Search across 9 crystals that contain nickel. Target density: 7.92 g/cm³ ± 0.08 g/cm³. Each candidate is run with RPBE in GPAW.

Known mean atomic mass for each candidate:

```
candidate	structure	mean atomic mass (u)
MnNiGe	P6_3/mmc	62
NbNiPt	Imm2	116
AlGaNi2	P4/mmm	54
BeNi	CsCl type	34
NiPdSi2	P4mm	55
MgNi3C	Pm-3m	42
NiSi	Pmmn	43
FeNi	CsCl type	57
Al2Ni	Immm	38
```

Among crystals that contain nickel, earlier results link a higher mean atomic mass to a higher density in most cases. The search uses this to pick the next candidate.

The first crystal calculated is NbNiPt, with a density of 12.85 g/cm³. This is too high, so a crystal with a lower mean atomic mass comes next: MnNiGe, whose mean atomic mass is 62 u. It gives 7.87 g/cm³. This crystal is the one the search was looking for.